I search for the strain along [11-20] under uniaxial stress that brings the volume per atom of Ti (P6/mmm) to 17.208 Å³ ± 0.006 Å³, calculating with PBE in SIESTA. Available settings: -0.5, 0, +0.5 and +1 %. Calculations at other settings are not possible.

At 0 %, the result is 17.122 Å³. My current result is too low, and stretching a crystal usually gives it more volume. I therefore chose +0.5 % and obtained 17.168 Å³. A linear estimate from the two latest runs gives about +0.93 %. The closest setting I can use is +1 %. It gives 17.210 Å³. This meets the target within the tolerance, which ends the search after three runs.